**FeC5O5 (C2/c) and its lattice parameter a: a scan of pressure**

This entry records a search for the pressure that brings the lattice parameter a of FeC5O5 (C2/c) to 11.11 Å, with a tolerance of 0.04 Å. Each run uses r2SCAN+D3(BJ) in the unnamed plane-wave code. Calculations are available only at 0, 2, 4 and 6 GPa.

The first run, at 4 GPa, gives 10.88 Å. At this stage the result is too low. It is known that pressure usually shortens the lattice parameters, so the search moved to 0 GPa, which gave 11.52 Å. The last two runs, joined by a straight line, reach the target at approximately 2.6 GPa. The next run is therefore at 2 GPa, which gives 11.10 Å. This meets the target within the tolerance, so the search is complete after three runs.